The density of MgZnO2 (C2/m) as a function of biaxial strain in the (001) plane

The aim was to find the biaxial strain in the (001) plane at which MgZnO2 (C2/m) has a density of 5.162 g/cm³, to within 0.020 g/cm³, using PET-MAD-S 1.6 calculations in UPET. Calculations are available only at -1.5, 0, +1.5 and +3 %, so the answer is limited to these settings.

A first calculation at 0 % yields 5.304 g/cm³.
Given that stretching a crystal usually lowers its density, a value that is too high points toward +1.5 %, and the run there gave 5.205 g/cm³.
Since the value moved toward the target without reaching it, we went on to +3 %, which yields 5.107 g/cm³.
No setting meets the tolerance. The target of 5.162 g/cm³ lies between the results at the neighbouring settings +1.5 % and +3 %, but neither is close enough. The nearest is +1.5 %, with 5.205 g/cm³, and a straight line between the two results reaches the target at about +2.2 %.